The biaxial strain in the (0001) plane at which MoTeSe (R3m) attains a specified maximum zone-centre phonon frequency without LO shift

This brief records a search for the biaxial strain in the (0001) plane that brings the maximum zone-centre phonon frequency without LO shift of MoTeSe (R3m) to 314 cm⁻¹, to within 1 cm⁻¹, using LDA as implemented in CP2K 2026.2. The admissible settings are limited to -2.4, -1.2, 0, +1.2 and +2.4 %.

The first run, at -2.4 %, gives 329 cm⁻¹. An extreme setting was used for the first run, and the resulting value exceeded the target. The remaining settings all lie on one side of it. Of these, 0 % came next and gave 322 cm⁻¹. The straight line through the previous two results meets the target at about +2.7 %. Taking the nearest available setting, +2.4 %, the value obtained is 314 cm⁻¹. The target is thereby reached within the tolerance, which ends the search after a total of three runs.